### Finding the biaxial strain in the (0001) plane at which Ge2BiSbTe5 (R3m) reaches a target strain normal to the plane

The question here is at which biaxial strain in the (0001) plane the strain normal to the plane of Ge2BiSbTe5 (R3m) reaches -0.752 %, within 0.100 %. Calculations with rev-vdW-DF2 in Quantum ESPRESSO 7.5 are used to answer it. Within this work, runs are possible at -1.6, -0.8, +0.8 and +1.6 % and at no other settings.

A first run is made at -1.6 % and gives 1.346 %. It is known that a crystal that is stretched in a plane usually gets thinner across it. With the present value too high, the next run therefore uses +0.8 %, which yields -0.752 %. With this value inside the tolerance, the search is complete after two runs.